# Screening of crystals that contain barium for band gap

Among 10 crystals that contain barium, a crystal is sought whose band gap equals 3.605 eV, within 0.100 eV. Each candidate is calculated in turn with PBEsol in VASP 6.6.1.

Each candidate's formation energy, from earlier calculations, appears in the table below.

| candidate | formation energy (eV/atom) |
|---|---|
| BaAlPO3F2 (P-62c) | −2.52 |
| BaBe2As2 (I4/mmm) | −0.65 |
| Ba3Lu2O6 (I4/mmm) | −3.10 |
| PaBa2YO6 (Fm-3m) | −3.44 |
| BaNa2SiS4 (I-42m) | −1.34 |
| BaY2Zr (P-6m2) | 0.22 |
| BaTiPt4 (F-43m) | −0.34 |
| K5Ba2Sb3 (I4/mmm) | −0.58 |
| Ba8Bi4H2O (I4/mmm) | −1.13 |
| Ba2NiCu2Se2O2 (I4/mmm) | −1.33 |

Earlier results for crystals that contain barium show that those with a higher formation energy mostly have a smaller band gap, and this guides the choice.

1. First in line is BaTiPt4. Its calculated band gap is 0.000 eV.
2. Too low a result leads to PaBa2YO6, a candidate with a lower formation energy (−3.44 eV/atom). The calculation gives 3.647 eV.

This crystal is therefore the one sought, and the search ends.